Problem: find the biaxial strain in the (0001) plane for which the calculated volume per atom of CoTe (NiAs type) lies within 0.030 Å³ of 17.564 Å³. Method: r2SCAN+SOC, in the unnamed plane-wave code. Only the following settings are available for runs: -1.5, -0.75, 0, +0.75 and +1.5 %.

Starting at 0 %, we find 17.253 Å³. At this stage the value is too low. Physics helps with the next step: stretching a crystal usually gives it more volume. We therefore choose +0.75 %, which gives 17.400 Å³. Drawing a straight line through the last two results, we expect the target near +1.59 %. We run at +1.5 %, the closest setting available, and obtain 17.555 Å³. That is within the tolerance, and the search is complete.